Among 12 lead-doped crystals that contain nitrogen, we look for a maximum gap near the Fermi level of 1.4 eV with a tolerance of 0.1 eV. The maximum gap near the Fermi level of each candidate is calculated with PBEsol in VASP 6.6.1, one at a time. The following table gives the change in volume per atom of the candidates, taken from earlier calculations.

\begin{tabular}{lrrr}
\hline
candidate & crystal structure & defect & change in volume (\%) \\
\hline
Mg3BN3 & P6\_3/mmc & Pb-doped, cell of 42 atoms & 2.71 \\
KNa2BN2 & I4/mmm & Pb-doped, cell of 30 atoms & 4.35 \\
YGaN2 & P-4m2 & Pb-doped, cell of 32 atoms & 0.40 \\
YSc5N6 & Pmmm & Pb-doped, cell of 24 atoms & 1.97 \\
ScAl3N4 & P3m1 & Pb-doped, cell of 32 atoms & 4.03 \\
Ga2In3N5 & Cm & Pb-doped, cell of 30 atoms & 1.51 \\
YScGaN3 & P3m1 & Pb-doped, cell of 24 atoms & 3.33 \\
AlGa2N3 & Cmc2\_1 & Pb-doped, cell of 24 atoms & 5.79 \\
Sc2InN3 & P-3m1 & Pb-doped, cell of 36 atoms & 0.84 \\
ScN & P6\_3/mmc & Pb-doped, cell of 32 atoms & 2.08 \\
Y2Sc2InN5 & R3m & Pb-doped, cell of 40 atoms & 0.47 \\
Al3GaB2N6 & Cm & Pb-doped, cell of 36 atoms & 4.09 \\
\hline
\end{tabular}

Earlier results for lead-doped crystals that contain nitrogen show that those with a larger change in volume per atom mostly have a larger maximum gap near the Fermi level. This rule guides the choice of the next candidate. We start with Pb-doped Mg3BN3, which gives 1.1 eV. This is too low, so the next candidate should have a larger change in volume per atom. We take Pb-doped YScGaN3, whose change in volume per atom is 3.33 %. It gives 0.8 eV. For Pb-doped YScGaN3, the value went the wrong way, contrary to the rule of thumb. This shows that the change in volume per atom is not the only factor. We continue. To raise the result, we choose a larger change in volume per atom. The candidate Pb-doped KNa2BN2 (4.35 %) gives 1.3 eV. No further crystals need to be checked, because this result is within the tolerance. This crystal is the one that was looked for.